**Solving for biaxial strain in the (010) plane at a prescribed band gap of GeSnN2 (Ima2)**

The biaxial strain in the (010) plane is sought at which the band gap of GeSnN2 (Ima2) comes to 0.737 eV, within 0.008 eV. The band gap is calculated with PBEsol in GPAW 26.7.0. Structures: relaxed with PBE before these calculations. Restriction: the setting is limited to -3, -1.5, 0, +1.5 and +3 %.

First result, at -3 %, is 0.620 eV. The starting setting was at one end of the range, and it fell short. Hence only settings on the opposite side are left, and -1.5 % is tried next, giving 0.692 eV.

A straight line through the last two runs reaches the target at about -0.6 %. The nearest available setting is 0 %, which gives 0.738 eV. That meets the target of 0.737 eV within the tolerance, so no further run is needed.